The goal was to identify which of 14 crystals that contain gallium has a transverse speed of sound of 2.679 km/s to within 0.030 km/s. For this purpose, the transverse speed of sound was calculated with GFN1-xTB in tblite 0.8.0, one candidate after another.

The following table gives, for each candidate, the volume per atom known from earlier calculations.

| candidate | structure | volume per atom (Å³) |
|---|---|---|
| Al6GaAs6P | Cm | 21.90 |
| Al8GaInP10 | Pm | 22.11 |
| Al2GaAs3 | I-4m2 | 22.44 |
| Al5GaAs4P2 | Cm | 21.76 |
| Ga3AlAs4 | P-43m | 23.40 |
| Al3Ga2As4P | R3m | 22.34 |
| AlGaIn3P5 | Cm | 24.25 |
| AlGa3SbAs3 | Amm2 | 24.64 |
| Al5Ga2InAs6P2 | Pm | 22.41 |
| Ga6In2SbAsP6 | P1 | 23.84 |
| Al2Ga2SbAsP2 | Pm | 23.18 |
| Ga4SbAs2P | Amm2 | 24.81 |
| AlGa2As3 | I-4m2 | 23.22 |
| Ga4SbAs5 | Cm | 23.70 |

The choice of candidates was guided by earlier results for crystals that contain gallium, in which a larger volume per atom mostly goes together with a lower transverse speed of sound.

1. The search started with Ga4SbAs2P, whose transverse speed of sound comes out as 2.434 km/s.
2. The value falls short of the target, and we therefore selected Ga6In2SbAsP6, whose volume per atom of 23.84 Å³ is smaller. Its calculation gives 2.661 km/s.

The crystal thus meets the target of 2.679 km/s within the tolerance and is the one the search was aimed at.